### A target minimum direct gap among crystals that contain sulfur

Which of 13 crystals that contain sulfur has a minimum direct gap of 2.79 eV, within 0.08 eV? The minimum direct gap is calculated with revPBE in GPAW 26.7.0, one candidate at a time. The crystal structures were relaxed beforehand with PBEsol.

The mean atomic mass of each candidate is known in advance, as the table shows:

```
candidate  structure  mean atomic mass (u)
Li2SO4          Cmcm                  15.7
Mg3SeS2       I4/mmm                  36.0
ZnCd6Te6S         Cm                 109.8
Mg3TeSeS        P3m1                  51.9
TiPbSO2         Pmm2                  63.8
MgZn2CdS4       P3m1                  49.5
AlInCu2S4        I-4                  49.6
Na6LiCuS4       C2/m                  28.1
MgZn2HgS4       P3m1                  60.5
ScCdSbS4         I-4                  58.2
AlCdSbS4         I-4                  55.6
ZnIn2S4       spinel                  60.5
Na6LiAuS4       C2/m                  39.2
```

The choice of candidates draws on a trend seen in crystals that contain sulfur. There, a higher mean atomic mass mostly goes with a smaller minimum direct gap. Starting with AlCdSbS4, we get 1.55 eV. The result falls short. We turn to a crystal with a lower mean atomic mass: Na6LiAuS4, at 39.2 u. Its result is 3.00 eV. That is too high, so the next candidate should have a higher mean atomic mass. The choice is MgZn2CdS4, whose mean atomic mass is 49.5 u. It gives 1.83 eV. The search ends here without a match. Judging by the results so far and the rule that guided the search, the wanted crystal should have a mean atomic mass between 39.2 u and 49.5 u. None of the untried candidates falls in that range. The closest result came from Na6LiAuS4, with 3.00 eV.